The Young's modulus of crystals that contain indium and the search for a target value

Among 10 crystals that contain indium, we search for one with a Young's modulus of 214.9 GPa within 7.0 GPa, calculating each candidate separately with SevenNet-l3i5 in SevenNet.

Values of mean nearest-neighbour distance from earlier calculations are collected for all candidates in the following table.

```
candidate     structure  mean nearest-neighbour distance (Å)
GaIn5As5P            Cm                                2.585
GdGa2InO6            Cm                                1.972
Al2GaInTe3Se       Immm                                2.848
ScInO3             C2/m                                2.070
Al2GaInSe6           R3                                2.548
Sc2AlInN4          P2/m                                2.192
Nb6InPt            Pm-3                                2.668
Ga3In3Te5Se          Pm                                2.949
Sc4Al2GaInN8       Cmmm                                2.118
InIrO4           I4_1md                                1.982
```

For crystals that contain indium, earlier results show that a larger mean nearest-neighbour distance mostly goes with a lower Young's modulus, and the choice of candidates followed this trend.

The first calculation, for Sc4Al2GaInN8, gives 304.5 GPa. The result is above the target, so we choose a crystal with a larger mean nearest-neighbour distance, namely Al2GaInSe6 (2.548 Å). It gives 30.2 GPa. A straight line through the last two results puts the target at a mean nearest-neighbour distance of about 2.258 Å. Of the remaining candidates, Sc2AlInN4 comes nearest (2.192 Å), and it gives 216.7 GPa. This crystal is therefore the one the search was looking for.